# Finding the strain along [1-100] under uniaxial stress that gives Zn2SeS (R3m) the volume per atom we want

Our goal here is a volume per atom of 21.864 Å³ for Zn2SeS (R3m), within 0.010 Å³. We vary the strain along [1-100] under uniaxial stress and calculate each setting with PBE in GPAW 26.7.0. The runs are limited to 0, +0.75, +1.5 and +2.25 %, and nothing in between.

Running first at 0 %, we get 21.767 Å³.

Right now we are too low. Here the physics helps: stretching a crystal usually gives it more volume. That points us to +0.75 %, which gives 21.838 Å³.

The value moves toward the target without reaching it. We step further to +2.25 % and get 21.981 Å³.

With the target trapped between +0.75 % and +2.25 %, we run +1.5 % next, which gives 21.909 Å³.

We end up stuck between +0.75 % and +1.5 %. They are neighbours, and 21.864 Å³ lies between their results, yet neither is within the tolerance. +0.75 % comes closest with 21.838 Å³. A straight line between the two puts the target at roughly +1.02 %.